Target: a volume per atom of 20.259 Å³ (tolerance 0.040 Å³) for AlGa2P3 (Cm), to be reached by adjusting the biaxial strain in the (010) plane. Method PET-OMAD-S, code UPET. Runs are possible at -1, 0, +1 and +2 % only.

Run 1, at +1 %: 20.521 Å³. Stretching a crystal usually gives it more volume. With the value too high, −1 % is the next setting, and it yields 19.978 Å³. A linear estimate from the last two runs puts the target near 0.0 %. The next run is at 0 %, the closest setting available, and gives 20.239 Å³. This matches the target within tolerance. Three runs in total.